### Matching a required band gap within a set of crystals that contain germanium

Using PBEsol in VASP, the band gap is calculated for one candidate after another, in order to find which of 10 crystals that contain germanium reaches 1.59 eV within 0.10 eV.

For each candidate, the volume per atom has already been calculated. The values are as follows.

| candidate | volume per atom (Å³) |
|---|---|
| Li2TiGeO5 (P4/nmm) | 10.72 |
| Ge3Te2S (I4/mmm) | 23.62 |
| FeGe2Te2Se (P3m1) | 22.04 |
| Co4GeSn (Pmc2_1) | 12.19 |
| GeSnSbCl (Amm2) | 24.52 |
| Ti5Pt5Si2Ge3 (R3m) | 17.00 |
| HfSi2GeO8 (I-4m2) | 10.10 |
| Hf3Si2GeSn2O16 (Pmm2) | 10.81 |
| HfTiGe2O6 (Amm2) | 12.92 |
| Hf2SiGeO8 (P2/m) | 10.52 |

Among crystals that contain germanium, the band gap has in earlier results mostly fallen as the volume per atom rises, and the search is guided accordingly.

The first candidate is Ge3Te2S, whose band gap comes out as 0.00 eV.

As the value falls short of the target, the next candidate should have a smaller volume per atom. This is Ti5Pt5Si2Ge3, at 17.00 Å³, which gives 0.89 eV.

The last two results, joined by a straight line, point to a volume per atom of about 11.79 Å³. The nearest candidate left is Co4GeSn (12.19 Å³), which gives 0.00 eV.

For Co4GeSn, the result moved in the wrong direction, which shows that the volume per atom is not the sole guide. The search is continued. To raise the result, the search moves to a smaller volume per atom: HfSi2GeO8, with 10.10 Å³, gives 1.61 eV.

As this agrees with the target value of 1.59 eV within the tolerance, this crystal is the one sought.